**Locating a crystal with a set formation energy among crystals of space group P3m1 that contain nitrogen**

Which of 13 crystals of space group P3m1 that contain nitrogen has a formation energy of −0.7520 eV/atom, within 0.0400 eV/atom? The formation energy is calculated with PBE+D3(BJ) in Quantum ESPRESSO, one candidate at a time. Earlier calculations provide the volume per atom listed below for each candidate.

| candidate | volume per atom (Å³) |
|---|---|
| Al2PN | 14.849 |
| Al2B4As3N3 | 17.623 |
| InPN2 | 13.921 |
| Ga2B2PN3 | 11.537 |
| In2B2PN3 | 13.138 |
| In2B4AsN5 | 11.507 |
| B5Sb3N8 | 11.809 |
| SiGeN2 | 13.189 |
| Al3B5N8 | 9.755 |
| AlB3AsN3 | 8.722 |
| Ga2B4AsN5 | 10.760 |
| AlB3SbN3 | 9.592 |
| Al2As3P4N3 | 26.691 |

Earlier results for crystals of space group P3m1 that contain nitrogen show that a larger volume per atom mostly goes with a higher formation energy. This guides the choice of candidates. The first candidate is Al2B4As3N3, with a formation energy of 0.1906 eV/atom. The value lies above the target, so AlB3SbN3 is chosen for its smaller volume per atom, 9.592 Å³. It yields −0.5170 eV/atom. This is too high, so the next candidate has a smaller volume per atom: AlB3AsN3, with 8.722 Å³. It gives −0.7627 eV/atom. This is within the tolerance, and the search stops at this crystal after three runs.